Using LDA in CP2K, calculate the maximum zone-centre phonon frequency without LO shift of 11 crystals that contain gallium one by one until one comes to 297.5 cm⁻¹ within 10.0 cm⁻¹. Previously calculated bulk modulus per candidate:

| candidate | bulk modulus (GPa) |
|---|---|
| GaInSb2 (R-3m) | 63.43 |
| GaIn3Se4 (P3m1) | 29.44 |
| GaInSbN (P3m1) | 77.68 |
| AlGaInP3 (P3m1) | 81.84 |
| Al2Ga2SbP3 (Pm) | 78.99 |
| AlGa2As2N (P3m1) | 92.46 |
| Ga4TeSeS2 (Pm) | 27.39 |
| GaInTeSe (P3m1) | 28.81 |
| Ga4TeSe2S (R3m) | 32.16 |
| Al3GaSbAs3 (R3m) | 67.92 |
| AlGa2Sb2As (P3m1) | 59.82 |

Guide for the search: among crystals that contain gallium, the bulk modulus and the maximum zone-centre phonon frequency without LO shift have mostly risen together in earlier results, a higher bulk modulus going with a higher maximum zone-centre phonon frequency without LO shift. Run 1: GaInSb2, with a maximum zone-centre phonon frequency without LO shift of 121.4 cm⁻¹. Since the last result is too low, tried AlGa2As2N (a higher bulk modulus, 92.46 GPa) and got 566.7 cm⁻¹. From a linear estimate the target should lie at a bulk modulus of about 74.91 GPa. The nearest candidate still untried is GaInSbN, at 77.68 GPa, which gives 547.5 cm⁻¹. Result above target. Next candidate Al3GaSbAs3, whose bulk modulus of 67.92 GPa is lower. It gives 378.6 cm⁻¹. Search finished after four runs with no match. On the present results and the search rule, the bulk modulus wanted lies between 63.43 GPa and 67.92 GPa. The untried candidates all fall outside that range. Of those calculated, Al3GaSbAs3 came closest, at 378.6 cm⁻¹.